Calculations with PBEsol in VASP are made for one candidate at a time, to find which of 14 crystals that contain lithium has a formation energy of -1.1933 eV/atom within 0.0600 eV/atom.

The candidates are listed below together with their mean nearest-neighbour distance, taken from earlier calculations.

| candidate | structure | mean nearest-neighbour distance (Å) |
|---|---|---|
| Li3SbO3 | I-43m | 1.9125 |
| Li3AgC2O6 | P1 | 1.5169 |
| LiAg5Pb2 | Pm | 2.8848 |
| Li4Fe3NiO8 | R-3m | 1.9619 |
| Sr3LiIrO6 | R-3c | 2.1353 |
| Li2ScInS4 | P222_1 | 2.4316 |
| KNa4LiSb2 | R-3m | 3.0206 |
| Li2AgF6 | Cmmm | 1.9483 |
| Li2AuCl3 | P-3m1 | 2.5825 |
| RbKLiInCl6 | F-43m | 2.7169 |
| LiGa2Ni | Heusler | 2.5234 |
| LiScTe2 | R-3m | 2.9154 |
| Li3ICl2 | I4/mmm | 2.4951 |
| Li2WGeO6 | P4/m | 1.9778 |

Earlier results for crystals that contain lithium show that a larger mean nearest-neighbour distance mostly goes with a higher formation energy. This is used to guide the choice.

Li2AgF6 is calculated first and yields -1.7482 eV/atom.

Too low a value is obtained, so the search moves to a larger mean nearest-neighbour distance. For Li2ScInS4, with 2.4316 Å, the result is -1.2627 eV/atom.

The last two results, joined by a straight line, suggest a mean nearest-neighbour distance of about 2.5007 Å. Among those left, Li3ICl2 (2.4951 Å) is closest, and it gives -1.6502 eV/atom.

The value obtained for Li3ICl2 does not follow the expected tendency and moves away from the target. The mean nearest-neighbour distance alone is thus not decisive, and the search proceeds. As the value is too low, LiAg5Pb2 is calculated next, its mean nearest-neighbour distance being larger at 2.8848 Å. The result is -0.0403 eV/atom.

From a linear estimate through the last two results, the target corresponds to a mean nearest-neighbour distance of about 2.6057 Å. The closest remaining candidate is Li2AuCl3, with 2.5825 Å, which yields -1.1342 eV/atom.

The target is met by this crystal, so no further candidates are examined.